For GaB3As2N2 (Pmm2), the question is which pressure brings the volume per atom to 13.4 Å³ within 0.1 Å³. Calculations with rVV10 in VASP 6.6.1 were used to find out. Because the available runs cover just 0, 2, 4 and 6 GPa, the question can only be answered to the resolution of these settings.

Starting at 0 GPa gives a value of 14.7 Å³. It is known that pressure lowers the volume per atom. As the result up to this point was too high, this pointed towards 4 GPa, which gave 13.4 Å³. This lies close enough to the target of 13.4 Å³, and the search was therefore stopped after two runs.